This search asks which of 10 crystals that contain zinc reaches a Debye temperature of 180 K, with a tolerance of 9 K. The calculations use PET-OMat-S in UPET 0.3.1 and treat the candidates one by one. For each candidate we also know the mean nearest-neighbour distance from previous calculations. These values are collected in the following table.

| candidate | structure | mean nearest-neighbour distance (Å) |
|---|---|---|
| ZnCo4Pb | P-6m2 | 2.41 |
| ZnSnSeS | P4/mmm | 2.78 |
| MgZnSe2 | I-42d | 2.52 |
| ZnCdO2 | R3m | 2.05 |
| Zn5CdSeS5 | P3m1 | 2.38 |
| ZnPbSbP | Pmm2 | 2.56 |
| LiZnPO4 | I-4 | 1.69 |
| Zn2Re2O7 | Fd-3m | 2.01 |
| ZnPd4Pb | P-6m2 | 2.66 |
| ZnCdCu2O4 | Cm | 2.00 |

A helpful pattern comes from earlier results for crystals that contain zinc: when the mean nearest-neighbour distance is larger, the Debye temperature is mostly lower. We use this to decide where to look.

1. We begin with ZnCdCu2O4, whose Debye temperature comes out as 269 K.
2. To bring the value down toward the target, we pick a crystal with a larger mean nearest-neighbour distance, namely ZnCo4Pb with 2.41 Å. It yields 236 K.
3. This is too high, so we next try a crystal with a larger mean nearest-neighbour distance: ZnPd4Pb, whose mean nearest-neighbour distance is 2.66 Å. It gives 179 K.

So this is the crystal we were looking for, with a result close enough to 180 K. The search took three runs.